### Selecting from crystals that contain silicon by linear thermal expansion coefficient at 300 K

This entry records a search among 9 crystals that contain silicon for one with a linear thermal expansion coefficient at 300 K of 13.83 ×10⁻⁶/K, within 0.30 ×10⁻⁶/K. Candidates are calculated one after another with LDA, using VASP. For reference, the table below lists the shear modulus of every candidate from previous calculations.

| candidate | structure | shear modulus (GPa) |
|---|---|---|
| Mg8Si3Ge | Pm-3m | 45.7 |
| Mg2Si | antifluorite | 47.5 |
| Mg8SiGe3 | Pm-3m | 45.0 |
| HfPtSi | half-Heusler | 72.8 |
| NiSi2 | fluorite | 54.3 |
| SiO2 | rutile | 220.5 |
| ZrPtSi | half-Heusler | 68.9 |
| NiIrSi4 | P4/mmm | 54.7 |
| Mg4SiGe | P4/mmm | 45.4 |

The choice is guided by earlier results for crystals that contain silicon: in these, the linear thermal expansion coefficient at 300 K is mostly smaller where the shear modulus is higher.

The first candidate is Mg8SiGe3, with a linear thermal expansion coefficient at 300 K of 14.53 ×10⁻⁶/K. The value is above the target. The next candidate has a higher shear modulus: NiIrSi4, at 54.7 GPa, which gives 7.90 ×10⁻⁶/K. Too low, so Mg4SiGe is chosen next for its lower shear modulus of 45.4 GPa. Its result is 14.19 ×10⁻⁶/K. The result exceeds the target, so a crystal with a higher shear modulus is needed. Mg2Si, with 47.5 GPa, gives 13.59 ×10⁻⁶/K. This is the crystal being sought, so the search ends here.